The task is to find, among 12 crystals that contain antimony, a crystal whose band gap is 0.80 eV. A deviation of 0.05 eV is allowed. The calculations use r2SCAN in GPAW, one crystal after another.

We start from the mean atomic mass, which is known for all candidates:

| candidate | mean atomic mass (u) |
|---|---|
| NaLi2Sb (P6_3mc) | 39.7 |
| SnSbPS6 (R3) | 51.5 |
| CaFeSbF (P4/nmm) | 59.2 |
| BaZrNi2Sb2 (R3m) | 98.2 |
| K5NaSb2 (P3m1) | 57.8 |
| In4SbAsP2 (P-42m) | 89.7 |
| Al5InSb2As4 (Pm) | 66.1 |
| Ag3SbTe4 (C2/m) | 119.5 |
| TaBi2SbO8 (Cmmm) | 70.7 |
| Bi2SbTe2S (P-3m1) | 137.8 |
| Al2Tl2SbAsP2 (Pm) | 90.2 |
| Al5Sb4As (Cm) | 69.7 |

To choose, we look at earlier results for crystals that contain antimony. There, a smaller band gap mostly goes with a higher mean atomic mass. First we calculate Al5InSb2As4. This gives 1.05 eV. The result lies above the target. So we turn to TaBi2SbO8, which has a higher mean atomic mass of 70.7 u. Its value is 0.82 eV. So this is the crystal we wanted. The search took two runs.